# Tuning the effective hole mass of SiC (wurtzite) by biaxial strain in the (10-10) plane

This search concerned the biaxial strain in the (10-10) plane needed for SiC (wurtzite) to reach an effective hole mass of 0.670 mₑ, within 0.004 mₑ. The effective hole mass was calculated with revTPSS, using VASP 6.6.1. The crystal structures had been relaxed with PBEsol before these calculations were made. The calculations were restricted to the settings -0.8, 0, +0.8 and +1.6 %, and no other values were accessible.

Starting at 0 %, the first result was 0.712 mₑ. The value was too high. Since one run alone did not show which way to go, a second run followed at +1.6 %, giving 0.648 mₑ. A linear estimate from the last two runs put the target at about +1.05 %, so the next run was made at the nearest available setting, +0.8 %. It gave 0.668 mₑ. This met the target within the tolerance, which concluded the search.